This brief searches 11 crystals that contain molybdenum for an elastic constant C33 of 276 GPa within 20 GPa. Candidates are calculated one by one with SevenNet-l3i5 in SevenNet.

Earlier calculations give the following volume per atom for each candidate.

| candidate | volume per atom (Å³) |
|---|---|
| Ta2MoN3 (P-6m2) | 10.68 |
| TiMoCN (P4/mmm) | 10.00 |
| TiTaMo6 (P4/mmm) | 16.10 |
| MoSiGe (P4/mmm) | 14.61 |
| Co2NiMoSi8 (R3m) | 13.54 |
| HfMoN2 (P-6m2) | 11.16 |
| Ta2Mo2CN (I-4m2) | 13.06 |
| Ni3Pt2MoSi6 (P4mm) | 13.24 |
| Nb5MoC3N3 (P3m1) | 11.01 |
| TaNbCo9Mo (R3m) | 11.92 |
| Zr3Mo3Si2C4 (P-3m1) | 13.47 |

The choice is guided by earlier results for crystals that contain molybdenum: where the volume per atom is larger, the elastic constant C33 is mostly lower.

The search starts with Nb5MoC3N3, which gives 403 GPa. Above target. Next is TaNbCo9Mo, whose volume per atom is larger, at 11.92 Å³. It returns 350 GPa. Drawing a straight line through the last two points gives a volume per atom of roughly 13.19 Å³. Nearest among the rest is Ni3Pt2MoSi6 (13.24 Å³), yielding 346 GPa. As the value is above the target, Co2NiMoSi8 is chosen next for its larger volume per atom of 13.54 Å³. It yields 239 GPa. That is too low. The next candidate has a smaller volume per atom: Zr3Mo3Si2C4 (13.47 Å³), which gives 267 GPa. Close enough to 276 GPa, so this crystal is the one looked for.